### Finding the thickness of a film with (11-20) faces that gives KCaCO3F (P-6m2) a chosen ionisation energy

Our goal: tune the thickness of a film with (11-20) faces until the ionisation energy of KCaCO3F (P-6m2) comes to 5.720 eV, to within 0.007 eV. Each run is a PBE calculation done in VASP 6.6.1. The settings we can run are 5.2, 7.7, 10.3 and 12.9 Å, and those are the only ones available to us.

Starting at 5.2 Å, we get 5.586 eV. Since the first run sat at one end of the range and its value was already too low, there is only one direction left to go. So we move to 10.3 Å, which gives 5.691 eV. The last step helped but didn't go far enough. At 12.9 Å, further along, we get 5.720 eV. Close enough, so no further runs are needed.